Tuning the strain normal to the plane of NaNbO3 (P4/mbm) by biaxial strain in the (100) plane

Which biaxial strain in the (100) plane gives NaNbO3 (P4/mbm) a strain normal to the plane of 0.62 %, within 0.06 %? Runs with PBEsol in VASP settle it. Runs are possible only at the following settings: -1, -0.5, +0.5 and +1 %.

Starting at -0.5 % gives 0.28 %.

-1 % comes next, because a crystal that is stretched in a plane usually gets thinner across it and the value so far is too low. It gives 0.60 %. This meets the target of 0.62 % within the tolerance, and the search ends after two runs.